## Search over pressure for a set lattice parameter a in BaLa2TiO6 (R32)

The target is a lattice parameter a of 6.23 Å for BaLa2TiO6 (R32), with a tolerance of 0.01 Å. The setting varied is pressure. Each run is a PW91 calculation in SIESTA. No setting other than 0, 2, 4 and 8 GPa is open for a run.

At 8 GPa, the first result is 6.13 Å. The value so far is too low. It is known that pressure usually shortens the lattice parameters. The next setting is therefore 4 GPa. It gives 6.17 Å. The last two points, joined by a straight line, meet the target at about -2.0 GPa. The closest setting on offer is 0 GPa. There the value is 6.23 Å. That meets the target. The answer is 0 GPa, with 6.23 Å.